## Finding the biaxial strain in the (110) plane that gives BaS3 (P-42_1m) a desired bulk modulus

We want to find the biaxial strain in the (110) plane at which BaS3 (P-42_1m) has a bulk modulus of 41.29 GPa, to within 0.50 GPa, using PBEsol calculations in Quantum ESPRESSO 7.5. Calculations are available only at the following settings: -3, -2, -1 and 0 %.

We begin at -3 % and obtain 51.27 GPa. Starting at the limit of the range, the first run gave too high a value. The remaining settings all lie on one side of it. Of these, -1 % comes next. Its run gives 44.39 GPa.

Following a straight line through the previous two results leads to about -0.1 %, so the next run is at 0 %. It gives 41.12 GPa. This is within the tolerance, so the search ends here after three runs.

The table below lists every run described above, in the order in which it was carried out.

| strain (%) | bulk modulus (GPa) |
|---|---|
| -3 | 51.27 |
| -1 | 44.39 |
| 0 | 41.12 |